Our question: among 16 films with (11-20) faces, which one has an ionisation energy of 4.538 eV, to within 0.100 eV? Each candidate is calculated separately with PBE in CP2K. The geometry of each crystal comes from an earlier relaxation with PBEsol, a separate method.

Here is the band gap for each candidate, as found in earlier calculations.

| candidate | crystal structure | film | band gap (eV) |
|---|---|---|---|
| Li2NbBiO6(11-20) | R-3 | 10.4 Å | 1.02 |
| Ga2SbAs(11-20) | R3m | 8.3 Å | 0.77 |
| GaInO3(11-20) | R3c | 7.9 Å | 1.45 |
| In3SbAsP(11-20) | P3m1 | 8.7 Å | 0.92 |
| La2ScAlO6(11-20) | R-3 | 8.3 Å | 3.56 |
| BN(11-20) | wurtzite | 12.7 Å | 4.05 |
| CsBiF6(11-20) | R-3 | 4.0 Å | 3.28 |
| K2ZnCdBi2(11-20) | P-6m2 | 7.2 Å | 0.22 |
| AlBP2(11-20) | P3m1 | 13.9 Å | 0.48 |
| Li2HCl(11-20) | R-3m | 15.0 Å | 3.87 |
| GaAlP2(11-20) | R3m | 5.8 Å | 0.46 |
| Al2GaInP4(11-20) | R3m | 5.9 Å | 0.55 |
| Al4GaSbAs4(11-20) | R3m | 4.1 Å | 1.73 |
| NaNbO3(11-20) | R3c | 8.2 Å | 2.84 |
| SrCaO2(11-20) | P-6m2 | 6.8 Å | 1.11 |
| InAlN2(11-20) | P3m1 | 9.9 Å | 1.09 |

Among films with (11-20) faces, earlier results show that the ionisation energy is mostly higher when the band gap is larger. This guides our choice of candidate.

Our first calculation is for Li2NbBiO6(11-20), with a result of 7.300 eV.

To bring the value down toward the target, we try K2ZnCdBi2(11-20), with a smaller band gap of 0.22 eV. The result is 3.679 eV.

A linear estimate from the last two results suggests a band gap of about 0.41 eV. Among the crystals still left, GaAlP2(11-20) is nearest, at 0.46 eV. Its result is 5.565 eV.

The search is now finished, and it has not found the crystal we were after. From the rule behind the search and the values computed so far, the band gap should fall between 0.22 eV and 0.46 eV. Checking the remaining candidates shows that none of them is in this range. The nearest result came from K2ZnCdBi2(11-20), at 3.679 eV.